The target is a band gap of 0.335 eV for Sb4Te3Se3 (single layer), within 0.020 eV. The setting to vary is biaxial strain in its plane. Each run uses PBEsol in VASP. The settings at which a calculation may be performed are restricted to 0, +1.5, +3 and +4.5 %.

Start at 0 %. The result is 0.601 eV. The first run used a setting at one end of the range. Its result was too high. Only settings on one side remain. The next run uses +1.5 %. It gives 0.465 eV. The last two runs give a straight line. That line hits the target at roughly +2.9 %. So the next run is at +3 %. It yields 0.343 eV. This result is within the tolerance. In total the search used three runs.